Here is how I looked for the strain along [010] under uniaxial stress that brings the transverse strain of La3Sc (Imm2) to 0.67 %, within 0.07 %. All runs used r2SCAN in VASP 6.6.1. The setup allows runs at -2.4, -1.2, +1.2 and +2.4 %, but not at any other setting.

I started at +1.2 %, which gave -0.34 %.

With the current value too low, and given that a crystal that is stretched in one direction usually shrinks across it, the sensible next step was -2.4 %. It produced 0.71 %. With 0.71 % at -2.4 %, the target of 0.67 % is reached, in two runs altogether.